I search 12 crystals that contain scandium for a density of 4.552 g/cm³, within 0.100 g/cm³. Each candidate gets its own PBE calculation in VASP 6.6.1.

I start from the known mean atomic mass of the candidates, listed here.

```
candidate,mean atomic mass (u)
ScTaSn2O6 (Pmm2),55.9
Lu2ScZn9 (P-3m1),81.9
Sc2Cu3Ru3C2 (P4mm),60.8
Y2Sc3In3N8 (Pmm2),48.1
LuScAlGaO6 (Cm),41.3
Sc2AlIn2BN6 (Cm),36.8
Na2ScTa2O8 (P4/mmm),44.7
YSc4Al2N7 (R3m),30.1
YScAl2O6 (P3m1),28.4
Sc2ZnSe4 (I-42m),67.3
Sc2AlIn3N6 (Fmmm),45.4
ScAlO3 (Cc),24.0
```

I let earlier results for crystals that contain scandium guide the choice. In those, the density is mostly higher where the mean atomic mass is higher.

For ScAlO3, the first candidate, the density comes out at 2.694 g/cm³. That is too low, so I take a crystal with a higher mean atomic mass next: Sc2AlIn3N6, whose mean atomic mass is 45.4 u. It gives 6.347 g/cm³. A linear estimate places the target at a mean atomic mass near 34.9 u. Among the remaining crystals, Sc2AlIn2BN6 with 36.8 u is closest. It gives 4.926 g/cm³. A straight line through the last two results puts the target at a mean atomic mass of about 34.5 u. Of the crystals left, YSc4Al2N7 comes nearest (30.1 u), and it gives 4.495 g/cm³. That is within the tolerance, so this is the crystal the search was for.